Finding the biaxial strain in the (001) plane that gives Co5NiPd (Cm) the wanted strain normal to the plane

Problem: at which biaxial strain in the (001) plane does the strain normal to the plane of Co5NiPd (Cm) reach 1.479 %, to within 0.200 %? We answer this with MACE-MPA-0 calculations in MACE. Keep in mind that calculations are available only at -2, -1, +1 and +2 %, so the answer has to be one of these settings.

We start at -1 % and obtain 1.016 %.

So far the result is too low. Recall that a crystal that is stretched in a plane usually gets thinner across it. Following that, we try -2 % next and obtain 2.104 %.

No setting meets the tolerance. The target of 1.479 % lies between the results for -2 % and -1 %, which are neighbouring settings, but neither result is close enough. The closer of the two is -1 %, with 1.016 %. A straight line between the two results reaches 1.479 % at about -1.4 %.